Mean nearest-neighbour distance across crystals that contain scandium: looking for a match to the target

We looked for a crystal among 13 crystals that contain scandium whose mean nearest-neighbour distance is 2.315 Å, within 0.040 Å, calculating one candidate at a time using r2SCAN in GPAW.

The table below gives the mean atomic mass of each candidate, which is known beforehand.

| candidate | mean atomic mass (u) |
|---|---|
| Ba2ScTaO6 (Pmm2) | 59.7 |
| K2LiScCl6 (Fm-3m) | 34.3 |
| ScCdS2Cl (P2/m) | 51.4 |
| ScGeSbTe4 (Cmme) | 107.1 |
| YScN2 (C2/m) | 40.5 |
| Sc2AlInN4 (Cmmm) | 36.0 |
| Sc3TiO6 (P-62m) | 27.9 |
| ScIr (CsCl type) | 118.6 |
| ScCdAg2 (Heusler) | 93.3 |
| ScF3 (P-3m1) | 25.5 |
| ScAlBN3 (P-3m1) | 20.8 |
| LiScAuSn (F-43m) | 91.9 |
| Sc2AlBN4 (Pm) | 23.0 |

The choice is guided by earlier results for crystals that contain scandium. In these, crystals with a higher mean atomic mass mostly also have a larger mean nearest-neighbour distance.

The first candidate is Sc2AlInN4, whose mean nearest-neighbour distance comes out at 2.173 Å. The value falls short, which points to a crystal with a higher mean atomic mass. Next is YScN2 (40.5 u), giving 2.296 Å. The search is finished: this is the crystal that was sought, found after two runs.